At which biaxial strain in the (001) plane does the strain normal to the plane of GeSnO4 (P2/c) come to -0.8 %, within 0.2 %? This was answered with PET-MAD-S 1.6 calculations in UPET. Runs were possible only at -2, -1, +1 and +2 %.

A first calculation at -2 % returned 1.6 %. The last value came out too high. As a crystal that is stretched in a plane usually gets thinner across it, the appropriate side was clear, and +1 % produced -0.8 %. The tolerance was met at this point, and the search for -0.8 % was complete.